Which of these 8 crystals of space group Pnnm has a Young's modulus of 290.0 GPa, within 9.0 GPa? We calculate the Young's modulus one candidate at a time, using PBEsol in Quantum ESPRESSO 7.5. The table lists the volume per atom for each candidate, from earlier calculations.

| candidate | volume per atom (Å³) |
|---|---|
| FeSe2 | 15.856 |
| RuAs2 | 16.620 |
| FeTe2 | 20.630 |
| RuTe2 | 22.755 |
| FeAs2 | 14.762 |
| CaI2 | 39.757 |
| FeS2 | 12.981 |
| CaF2 | 15.668 |

Earlier results on crystals of space group Pnnm are used here. In that group, the Young's modulus is mostly lower where the volume per atom is larger.

RuTe2 is calculated first and gives 183.3 GPa. Too low. We choose FeAs2, with a smaller volume per atom of 14.762 Å³. It gives 293.2 GPa. This crystal fits the target 290.0 GPa. The search ends here, after two runs.